Here we search among 8 crystals of two elements for one with a maximum zone-centre phonon frequency without LO shift of 853.7 cm⁻¹, within 20.0 cm⁻¹. Each candidate is calculated in turn with HISS in the unnamed code. The mean atomic mass needs no new calculation. The values for all candidates are these:

```
candidate    structure  mean atomic mass (u)
AlNi         CsCl type                 42.84
MnN        zinc blende                 34.47
Cu2Rh        CdI2 type                 76.67
V2W             I4/mmm                 95.24
CdO          rock salt                 64.20
TaSi2             Fddd                 79.04
MgO2              Pa-3                 18.77
TiS2          P4_2/mnm                 37.33
```

Within crystals of two elements, earlier results show the mean atomic masses and maximum zone-centre phonon frequencies without LO shift mostly moving in opposite directions, with a higher mean atomic mass usually meaning a lower maximum zone-centre phonon frequency without LO shift. This is what guides our choice.

For the first candidate, TiS2, the calculation gives 428.0 cm⁻¹.

The value is too low. MgO2 has a lower mean atomic mass, namely 18.77 u, so it comes next, giving 1050.0 cm⁻¹.

Too high, so we move to a higher mean atomic mass and try MnN (34.47 u). Its result is 561.4 cm⁻¹.

After three runs, the search stops without finding the crystal. The rule behind the search places its mean atomic mass between 18.77 u and 34.47 u, and no candidate left untried has a value there. The nearest we came was MgO2, with 1050.0 cm⁻¹.